### Which of the crystals that contain lead has the formation energy I want?

Here the task is to find, among 15 crystals that contain lead, a crystal whose formation energy is -1.66 eV/atom, with a tolerance of 0.10 eV/atom. Each candidate is calculated separately with PBE, running the unnamed code.

The table below lists the volume per atom of every candidate, taken from earlier calculations.

```
candidate,volume per atom (Å³)
ZnAl2PbO6 (P-6m2),11.93
Si3Sn2Pb2C3 (R3m),20.06
Ti2CdPb (Pmmm),19.88
TiSnPb3C3 (P3m1),20.54
Sn2Pb4TeSeS4 (Amm2),29.61
ScPb2SbO6 (P4/mmm),13.78
ZnPb2Te2Se (P-3m1),29.61
VPb2SbO6 (Amm2),19.40
LaInPb (I4_1md),32.61
SrHf2PbO6 (P4mm),14.51
BaMnPbAs (Imm2),28.66
YTaPb2O6 (Amm2),16.20
Na2Au2GePb (Cm),23.71
Pd3Pb2As (R-3m),19.94
SrGe2PbO6 (P4/mmm),11.64
```

Earlier results for crystals that contain lead show that those with a larger volume per atom mostly have a higher formation energy. I use this to guide my choice.

I start with Ti2CdPb, whose formation energy comes out at 0.05 eV/atom. Since the value lies above the target, I choose a crystal with a smaller volume per atom. This is SrGe2PbO6 (11.64 Å³), which gives -1.72 eV/atom. The result lies within the tolerance of the target, which makes this the crystal I wanted.